### Finding the right biaxial strain in the (0001) plane for a chosen volume per atom in Na2HCl (R-3m)

The goal is a volume per atom of 18.80 Å³ for Na2HCl (R-3m), give or take 0.04 Å³. The question is what biaxial strain in the (0001) plane gets there. We use PBEsol calculations in VASP 6.6.1 to find out. Runs were possible at a fixed set of settings only. These were 0, +1, +2 and +3 %.

The first run is at 0 %. It gives 18.30 Å³. It is known that stretching a crystal usually gives it more volume. With the value too low, the search turns to +1 %. The result there is 18.55 Å³.

A linear estimate puts the target at roughly +2.0 %. We try +2 %, the nearest setting, and get 18.81 Å³. This is close enough to the target of 18.80 Å³. The search stops after three runs.